**Tuning GaCuO2 (Pna2_1) to a wanted band gap by varying the thickness of a film with (100) faces**

To find the thickness of a film with (100) faces that brings the band gap of GaCuO2 (Pna2_1) to 0.43 eV (within 0.01 eV), I ran a series of r2SCAN calculations with the unnamed code. You can't pick an arbitrary value here. Runs are possible only at 5.3, 8, 10.7 and 13.3 Å.

A first calculation at 10.7 Å comes out at 0.51 eV. Too high, but a single run doesn't show the trend. A second run at 13.3 Å gives 0.42 eV. That is within the tolerance, so the search stops here.